The target for SiGe3 (P6_3mc) is an electron affinity of 2.9 eV, within 0.1 eV. The setting to find is the thickness of a hydrogen-capped film with (10-10) faces, and WC calculations in SIESTA are used for it. The geometries used here had been relaxed with LDA first. Keep in mind that runs are restricted to 3.4, 6.8, 10.2 and 13.6 Å.

The first run, at 6.8 Å, gives 3.4 eV. The value is above the target. To see which way the setting acts, we try 3.4 Å and get 2.9 eV. This meets the target, and we stop.